## Pressure as a means to set the basal-plane phonon-limited resistivity at 300 K of ReB2 (P6_3/mmc)

This section finds the pressure at which ReB2 (P6_3/mmc) has a basal-plane phonon-limited resistivity at 300 K of 10.2 μΩ cm, within 0.1 μΩ cm. The runs use PBEsol in the unnamed code. Runs are available only at 0, 4, 8, 12 and 16 GPa.

At 4 GPa, the first run gives 11.6 μΩ cm. This lies above the target. To find the direction, a second run is made at 8 GPa. The result is 11.1 μΩ cm. By a linear estimate from the last two runs, the target lies at about 15.2 GPa. The next run is at 16 GPa, the closest setting. It gives 10.2 μΩ cm. This result, 10.2 μΩ cm at 16 GPa, meets the target of 10.2 μΩ cm. The search needed three runs.

Every run described so far appears in the table below, in the order in which it was done.

```
pressure (GPa)  basal-plane phonon-limited resistivity at 300 K (μΩ cm)
4                                                                  11.6
8                                                                  11.1
16                                                                 10.2
```